This entry tracks a search over strain along [0001] under uniaxial stress for LaGaO3 (R-3c). The target is a density of 6.995 g/cm³ within 0.006 g/cm³, and each run uses PBE in the unnamed plane-wave code. We can run at -0.75, 0, +0.75 and +1.5 %, with nothing in between.

Starting point 0 % yields 7.006 g/cm³. With the value too high and the fact that stretching a crystal usually lowers its density, +1.5 % is the next setting to run. It yields 6.948 g/cm³. Bracketed by 0 % and +1.5 %. Next is +0.75 %, which sits between them, with 6.977 g/cm³. Search ends without a match. The target of 6.995 g/cm³ lies between the results for 0 % and +0.75 %, which are neighbouring settings, but neither is within tolerance. Closest is 0 % at 7.006 g/cm³. A straight line between the two results reaches the target at about +0.28 %.